## Looking through films with (11-20) faces for the right electron affinity

We have 8 films with (11-20) faces and want one whose electron affinity is 2.767 eV, give or take 0.070 eV. The electron affinity is calculated with Quantum ESPRESSO at the PBE level, one crystal at a time.

Here is the band gap of each candidate, as found in earlier calculations.

```
candidate         crystal structure   film  band gap (eV)
YAl2InN4(11-20)                P3m1  5.1 Å           0.78
SrMgTeSe(11-20)                 R3m  8.7 Å           1.82
Sr2IBrCl2(11-20)                R3m  7.2 Å           3.66
InAuTe2(11-20)                  R3m  9.3 Å           0.79
InAlN2(11-20)                   R3m  5.0 Å           0.46
Ga3SbAsP(11-20)                P3m1  4.1 Å           1.44
CdGeN2(11-20)                   R3m  5.0 Å           0.36
Ge4SnTe4S(11-20)                R3m  6.3 Å           0.66
```

For films with (11-20) faces, earlier results suggest that the electron affinity is mostly smaller where the band gap is larger. This is our guide in choosing the next candidate.

The first candidate is InAlN2(11-20). Its electron affinity comes out as 4.422 eV. Too high. Following the rule of thumb, we move to a larger band gap and try SrMgTeSe(11-20) (1.82 eV), which gives 2.763 eV. This is within the tolerance, so this crystal is the one we were looking for.